Finding the strain along [001] under uniaxial stress that sets the density of Ba3ZrTi2O9 (Pmm2)

The target is a density of 6.188 g/cm³ for Ba3ZrTi2O9 (Pmm2), with a tolerance of 0.007 g/cm³. The strain along [001] under uniaxial stress is varied, and each setting is calculated with PET-OMAD-S in UPET 0.3.1. Only the values -2, -1, 0, +1 and +2 % can be sampled in the calculations.

We start at 0 %. The result is 6.115 g/cm³. The value so far is too low. We know that stretching a crystal usually lowers its density. The next run therefore used −2 %. It gave 6.186 g/cm³. This meets the target of 6.188 g/cm³ within the tolerance. The search ends.